**Sc2ZnGeO6 (R3): share of O replaced by F required for a specified maximum gap near the Fermi level**

The task is to find the share of O replaced by F at which the maximum gap near the Fermi level of Sc2ZnGeO6 (R3) reaches 2.94 eV, within 0.08 eV. Each run is a PBE calculation in the unnamed code. Calculations can be performed at 0, 2.38, 4.17 and 16.67 % only.

A first calculation at 4.17 % gives 1.97 eV. The value is below the target, and the direction is not yet known. A second run is made at 0 %, giving 3.33 eV.

Between 0 % and 4.17 % the result crosses the target, so 2.38 % is tried next and gives 2.94 eV. The result matches the target 2.94 eV within the tolerance, so no further runs are needed.